A search among sheets that contain antimony for a chosen ionisation energy

Of 13 sheets that contain antimony, the aim was to identify one with an ionisation energy of 6.351 eV, to within 0.060 eV. The ionisation energy was obtained with r2SCAN+rVV10 in VASP, candidate by candidate. Before these calculations, the structures had been relaxed using PBE+D3(BJ). Earlier calculations had provided the band gap for every candidate. These values are given in the following table.

<table>
<tr><th>candidate</th><th>form</th><th>band gap (eV)</th></tr>
<tr><td>BiSbSe2I2</td><td>2 layers</td><td>1.6</td></tr>
<tr><td>BiSb3Te2Se4</td><td>2 layers</td><td>0.7</td></tr>
<tr><td>Sb2Te2O</td><td>2 layers</td><td>0.5</td></tr>
<tr><td>Sb2Te3</td><td>2 layers</td><td>0.5</td></tr>
<tr><td>Sb2S2IBr</td><td>2 layers</td><td>1.9</td></tr>
<tr><td>BiSbI6</td><td>3 layers</td><td>2.4</td></tr>
<tr><td>Sb2TeSe2</td><td>single layer</td><td>1.1</td></tr>
<tr><td>BiSb3Te6</td><td>single layer</td><td>1.0</td></tr>
<tr><td>Bi3SbTe6</td><td>single layer</td><td>1.2</td></tr>
<tr><td>Bi2Sb2Te5Se</td><td>2 layers</td><td>0.5</td></tr>
<tr><td>Sb4Te3S3</td><td>2 layers</td><td>0.4</td></tr>
<tr><td>Bi5SbTe8Se</td><td>single layer</td><td>1.1</td></tr>
<tr><td>SbAsI6</td><td>2 layers</td><td>2.2</td></tr>
</table>

For sheets that contain antimony, a larger band gap had mostly coincided with a higher ionisation energy in earlier results, so candidates were selected with this in mind.

1. For the first candidate, Bi3SbTe6, the calculation gave an ionisation energy of 5.448 eV.
2. The value fell short of the target, and SbAsI6, whose band gap of 2.2 eV was larger, was calculated next. It gave 6.152 eV.
3. Since the result was too low, the next candidate was chosen with a larger band gap. This was BiSbI6 (2.4 eV), which gave 6.327 eV.

The search therefore ended with this crystal, which came within the tolerance of the target.